The candidates are 15 crystals that contain silver, and the target is a product of resistivity and mean free path of 7.971 ×10⁻¹⁶ Ω m², within 0.200 ×10⁻¹⁶ Ω m². Calculations with r2SCAN in VASP treat them one at a time.

The table below lists the Fermi velocity of every candidate, taken from earlier calculations.

| candidate | structure | mean Fermi velocity (×10⁵ m/s) |
|---|---|---|
| InCuAg2 | P-6m2 | 11.12 |
| Al2CuAg | P3m1 | 8.73 |
| AgPd2Sn | P-6m2 | 7.07 |
| AgAu2Sn | P4/mmm | 10.41 |
| TiAl2Ag | P3m1 | 2.43 |
| Cu2AgAu | I4/mmm | 11.70 |
| LaAg | CsCl type | 5.34 |
| Zn2CuAg | P4/mmm | 12.58 |
| Ag2AuSn | P-6m2 | 12.07 |
| TiIn2Ag | P3m1 | 2.87 |
| La2CuAg | P4/mmm | 4.24 |
| Cu2AgSn | P-6m2 | 9.89 |
| InAg2Sn | P4/mmm | 11.90 |
| Cu2AgPt | I4/mmm | 9.34 |
| InAg2Au | P4/mmm | 12.36 |

Among crystals that contain silver, a higher Fermi velocity mostly goes with a smaller product of resistivity and mean free path, according to earlier results. The search uses this trend to pick the next candidate.

First, LaAg is calculated, giving a product of resistivity and mean free path of 12.300 ×10⁻¹⁶ Ω m². The value is too high, which points to a higher Fermi velocity. The next candidate, Cu2AgSn at 9.89 ×10⁵ m/s, gives 8.024 ×10⁻¹⁶ Ω m². With this result the crystal sought is found, and no further candidates are examined.